We want the pressure at which LiZnAuSn (F-43m) has a change in volume per atom of −5.020 %, within 0.200 %. The calculations for this are done with r2SCAN+SOC in the unnamed plane-wave code. One practical point before we go on: calculations can be done only at 1.5, 3, 4.5 and 6 GPa.

At 3 GPa, the first calculation gives −3.449 %.

Too high. To see which way the value moves, we need a second run, this time at 4.5 GPa. It gives −4.933 %.

We have hit the target of −5.020 % closely enough, so no more runs are needed. In total the search took two runs.